### Point defects in crystals that contain molybdenum: looking for a suitable substitution energy

The question was which of 15 point defects in crystals that contain molybdenum has a substitution energy of 1.7 eV, to within 0.2 eV. I calculated the substitution energy for one candidate at a time with PBE+D3(BJ) in VASP 6.6.1. Earlier calculations already give us the change in volume per atom for every candidate, listed here:

| candidate | crystal structure | defect | change in volume (%) |
|---|---|---|---|
| WMoSe4 | P-6m2 | P-doped, −1.6% biaxial strain in the (0001) plane, cell of 24 atoms | -1.62 |
| VMoSeS3 | P3m1 | P-doped, cell of 24 atoms | -1.64 |
| TiMoTe2S2 | P3m1 | Sn-doped, cell of 24 atoms | 2.65 |
| MoS2 | P6_3/mmc | P-doped, +0.75% biaxial strain in the (0001) plane, cell of 24 atoms | -1.76 |
| Mo2TeSe2S | P3m1 | As-doped, cell of 36 atoms | -1.12 |
| TaWMo2Se8 | Pmm2 | I-doped, cell of 24 atoms | 0.54 |
| TiNbMo2S8 | P3m1 | Fe-doped, cell of 36 atoms | -0.72 |
| NbMoS4 | P-6m2 | V-doped, cell of 24 atoms | -1.44 |
| Mo4SeS7 | P3m1 | In-doped, cell of 48 atoms | 1.23 |
| W2Mo2Se5S3 | P3m1 | Bi-doped, cell of 36 atoms | 3.16 |
| NbMo3S8 | Pmm2 | Al-doped, cell of 24 atoms | 1.58 |
| MoTeS | P-3m1 | Sb-doped, cell of 24 atoms | -0.67 |
| WMoTe4 | P-6m2 | Nb-doped, cell of 24 atoms | -0.47 |
| W3MoSe5S3 | P3m1 | I-doped, cell of 36 atoms | 1.07 |
| WMo3Te4Se4 | P3m1 | I-doped, cell of 36 atoms | -0.03 |

I chose candidates with one trend in mind: in earlier results for point defects in crystals that contain molybdenum, those with a larger change in volume per atom tend to have a higher substitution energy.

I started with P-doped VMoSeS3, which came out at 1.3 eV. Since the result is below the target, I picked As-doped Mo2TeSe2S, whose change in volume per atom is larger, at -1.12 %. It came out at 0.3 eV. So As-doped Mo2TeSe2S broke the rule of thumb by moving away from the target, and the change in volume per atom isn't all that matters. The search carries on from here. Being below the target, this pointed towards a larger change in volume per atom, so I took I-doped TaWMo2Se8 next, with a change in volume per atom of 0.54 %, and got 0.8 eV. With the result too low, I turned to In-doped Mo4SeS7, which has a larger change in volume per atom (1.23 %), and obtained 5.3 eV. Fitting a straight line to the last two results gives a change in volume per atom of 0.68 % or so for the target. Among the rest, I-doped W3MoSe5S3 is closest at 1.07 %, and its value came to 1.8 eV. With 1.8 eV, I-doped W3MoSe5S3 is within range of 1.7 eV, which ended the search after five runs.